# Crystals of three elements: search for a prescribed band gap

Among 14 crystals of three elements, which one has a band gap of 2.6 eV, to within 0.2 eV? Candidates are calculated one after the other with RPBE in GPAW. The geometries were taken from an earlier relaxation carried out with LDA.

The table below gives the known mean atomic mass of every candidate.

| candidate | structure | mean atomic mass (u) |
|---|---|---|
| MnGeO4 | Cmmm | 31.93 |
| CsTlF3 | Fm-3m | 78.86 |
| MgZn2Se3 | Imm2 | 65.33 |
| InAuSb2 | R3m | 138.83 |
| CeFe4P12 | Im-3 | 43.25 |
| Cs4BrCl3 | Pmmm | 89.74 |
| Ga3AlN4 | P-43m | 36.52 |
| Hg2SeS | R-3m | 128.05 |
| Si2CO6 | C2 | 18.24 |
| Ta3SiB2 | P-3m1 | 98.76 |
| Ga3AlAs4 | Cm | 66.98 |
| GeSb2Te4 | I-4m2 | 118.08 |
| LaFe4P12 | Im-3 | 43.18 |
| Zn2AsBr | P3m1 | 71.40 |

Earlier results for crystals of three elements show that those with a higher mean atomic mass mostly have a smaller band gap. This relation is used to guide the choice of candidates.

The first calculation is carried out for Ta3SiB2 and yields a band gap of 0.0 eV. Being below the target, this result points to a crystal with a lower mean atomic mass. CeFe4P12, whose mean atomic mass is 43.25 u, gives 0.4 eV. As the result is too low, a candidate with a lower mean atomic mass is taken next. For Si2CO6 (18.24 u), the calculation gives 6.7 eV. From the last two results, a linear estimate indicates a mean atomic mass of approximately 34.52 u. The next candidate is therefore Ga3AlN4 (36.52 u), with the result 2.6 eV. This crystal meets the criterion, and no further candidates need to be examined.